We want to know at which biaxial strain in its plane the ionisation energy of BiSbTe3 (single layer) reaches 5.143 eV, within 0.010 eV. We answer this with HSE06@PBE calculations in GPAW 26.7.0. All calculations start from structures previously relaxed with LDA. Runs are available at 0, +0.8, +1.6 and +3.2 % and at no other settings.

We begin at +0.8 % and obtain 5.306 eV. Since the result is above the target and one run gives no direction, we add a run at 0 %, which yields 5.150 eV. The result is close enough to the target of 5.143 eV, and no further runs are needed.